Among 12 crystals that contain zinc, we looked for a crystal whose band gap came to 1.084 eV, to within 0.100 eV, running LDA in SIESTA for one candidate at a time.

Here is the mean nearest-neighbour distance for each candidate, as known from earlier calculations.

```
candidate     structure  mean nearest-neighbour distance (Å)
MgZn2S3          Pmn2_1                               2.3309
Mg3Zn2Hg3Se8       Cmm2                               2.5032
ZnPt          NiAs type                               2.5131
CdZnS2             R-3m                               2.5521
Zn5Te2SeS2          R3m                               2.3945
CdZnS2             Ima2                               2.3603
CaZn3O4            Amm2                               1.9548
Sr2ZnN2          I4/mmm                               2.0927
LiZnGe           P6_3mc                               2.5562
ZnSn3O4            Fmm2                               2.0668
Sr2ZnWO6          Fm-3m                               2.0910
Zn2Cd4TeS5           C2                               2.4184
```

Among crystals that contain zinc, earlier results showed a larger mean nearest-neighbour distance mostly going with a smaller band gap, and that guided which candidate we picked. First up was Sr2ZnWO6. Its band gap was 2.822 eV. That was too high, so the next crystal had a larger mean nearest-neighbour distance. It was Mg3Zn2Hg3Se8, with 2.5032 Å, and it gave 0.681 eV. From the last two results, a straight line gave about 2.4256 Å as the mean nearest-neighbour distance to aim for. Among the remaining crystals Zn2Cd4TeS5 was closest, at 2.4184 Å, and it gave 1.071 eV. So this was the crystal we had been looking for.